The biaxial strain in the (11-20) plane at which the density of GaAlN2 (P3m1) reaches 4.60 g/cm³, within 0.01 g/cm³, is determined from calculations with SevenNet-0 in SevenNet. The set of settings for which runs are possible is limited to -1, 0, +1 and +2 %.

At 0 %, a value of 4.64 g/cm³ is obtained. The last value was found to be too high. This points to the side of +1 %, because stretching a crystal usually lowers its density, and a value of 4.58 g/cm³ was obtained with that setting. Neither 0 % nor +1 % gives a result within the tolerance of the target, although these neighbouring settings bracket 4.60 g/cm³. The closest result is that of +1 %, 4.58 g/cm³. By linear interpolation, the target would be reached at about +0.7 %.